The question was at which biaxial strain in the (0001) plane the volume per atom of Hf5Se8S2 (P-3m1) would reach 24.7 Å³, within 0.1 Å³, and we answered it with PET-OMat-S+D3(BJ) calculations in UPET 0.3.1. Only the settings -1.5, 0, +1.5 and +3 % are admissible for the calculations.

Our first try was at 0 %, which came out at 23.7 Å³.

At this point the value was too low. We knew that stretching a crystal usually gives it more volume, so we moved to +3 %, which gave 24.7 Å³. That was within the tolerance, so we stopped there.